**Locating a crystal with a given substitution energy among arsenic-doped crystals that contain carbon**

In this exercise, the substitution energy of 10 arsenic-doped crystals that contain carbon is calculated one candidate at a time, using PBE in GPAW, until one comes within 0.10 eV of -1.48 eV. For each candidate the distance to the site's neighbours is known from earlier work, and the values are shown below.

| candidate | crystal structure | defect | mean distance to neighbours (Å) |
|---|---|---|---|
| Si7C | P-43m | As-doped, cell of 32 atoms | 2.50 |
| Si4GeC3 | P-43m | As-doped, cell of 32 atoms | 2.26 |
| Ta6AlSiC4 | P-6m2 | As-doped, cell of 48 atoms | 2.68 |
| Ti4GeC3 | P-43m | As-doped, cell of 32 atoms | 2.43 |
| Si3Ge3C2 | R3m | As-doped, cell of 32 atoms | 2.38 |
| Si6GeC | P3m1 | As-doped, cell of 32 atoms | 2.40 |
| SiC | wurtzite | As-doped, +1.5% biaxial strain in the (0001) plane, cell of 36 atoms | 2.24 |
| Si3GeC2 | Cmc2_1 | As-doped, cell of 24 atoms | 2.34 |
| Si5Ge2SnC4 | P3m1 | As-doped, cell of 36 atoms | 2.40 |
| Si5Ge2C | R3m | As-doped, cell of 32 atoms | 2.42 |

To guide the choice, we rely on earlier results for arsenic-doped crystals that contain carbon: where the distance to the site's neighbours is larger, the substitution energy is mostly lower. For As-doped Si3Ge3C2, the first candidate, the calculated substitution energy is 0.94 eV. Too high. A larger distance to the site's neighbours should help, so As-doped Si7C is next, with a distance to the site's neighbours of 2.50 Å. It gives -1.50 eV. As-doped Si7C gives -1.50 eV, which meets the target of -1.48 eV. That completes the search after two runs.